**Finding the strain along [0001] under uniaxial stress that gives HfS2 (CdI2 type) the wanted density**

Using r2SCAN+D3(BJ) in VASP, we look for the strain along [0001] under uniaxial stress at which the density of HfS2 (CdI2 type) equals 5.948 g/cm³ to within 0.010 g/cm³. Keep in mind that calculations are available only at -2, -1, 0, +1 and +2 %, so the answer has to be one of these settings.

Starting at +1 %, we find 5.999 g/cm³. So far the result is too high. Recall that stretching a crystal usually lowers its density. Following that, we try +2 % next and obtain 5.944 g/cm³. This meets the target of 5.948 g/cm³ within the tolerance, so no further runs are needed. An interpolation between the calculated points puts the exact value of 5.948 g/cm³ at roughly +1.93 %.